Task: find the pressure that brings the volume per atom of BaAl4 (I4/mmm) to 23.27 Å³ (tolerance 0.08 Å³). Method: r2SCAN, program: GPAW 26.7.0. Only the following settings are available for calculation: 0, 1, 2 and 4 GPa.

The first run, at 0 GPa, gives 23.70 Å³. With the value too high, the next setting is chosen on the side indicated by physics: pressure lowers the volume per atom. This gives 1 GPa, with the result 23.27 Å³. The tolerance is met, so no further run is needed.